**In search of the right pressure: the minimum direct gap of AlB2N3 (C2/m)**

At which pressure does the minimum direct gap of AlB2N3 (C2/m) reach 3.09 eV, within 0.01 eV? Calculations with revTPSS in VASP 6.6.1 are used to answer this question. Before these calculations, the structures were relaxed with a different method, r2SCAN+rVV10. Within this study, a crystal can be computed at 0, 0.5, 1 and 1.5 GPa only.

The search begins at 0 GPa, where the result is 2.98 eV. Since the first run already used an extreme setting and its result came out too low, there was no choice about the direction of the next step. That step was 0.5 GPa, with a result of 3.02 eV.

A straight line through the last two runs reaches the target at about 1.37 GPa. The nearest available setting is 1.5 GPa, which gives 3.08 eV. That is close enough to the target of 3.09 eV, so the search stops after three runs.